## Locating the strain along [100] under uniaxial stress at which Ba3SrSn4O12 (Pmm2) attains a required density

Using MACE 0.3.16 with MACE-MPA-0, we determined which strain along [100] under uniaxial stress brings the density of Ba3SrSn4O12 (Pmm2) to 6.62 g/cm³, allowing a deviation of 0.01 g/cm³. Runs are available at -2.4, -1.2, 0, +1.2 and +2.4 % and at no other settings.

The first run, at 0 %, gives 6.71 g/cm³. The current value is too high. As stretching a crystal usually lowers its density, the appropriate next setting is +1.2 %, and this yields 6.66 g/cm³.

A linear estimate based on the last two points places the target near +2.2 %. We therefore ran at +2.4 %, the closest setting available, and obtained 6.62 g/cm³. This lies within the tolerance, and the search ends here.